We want the pressure at which Fe2Si (P6_3/mmc) has a lattice parameter a of 3.9530 Å, give or take 0.0020 Å. To find it we run PBEsol calculations with GPAW 26.7.0. Keep in mind, though, that runs are possible at 0, 1.5, 3 and 6 GPa and nowhere in between.

First we try 0 GPa. That gives 3.9690 Å.

The value so far is too high, and since pressure usually shortens the lattice parameters, the next setting to try is 1.5 GPa, which gives 3.9605 Å.

Drawing a straight line through the last two points puts the target near 2.8 GPa, so we go to 3 GPa, the closest available setting, and get 3.9524 Å.

That is within the tolerance of the target, so the search stops here.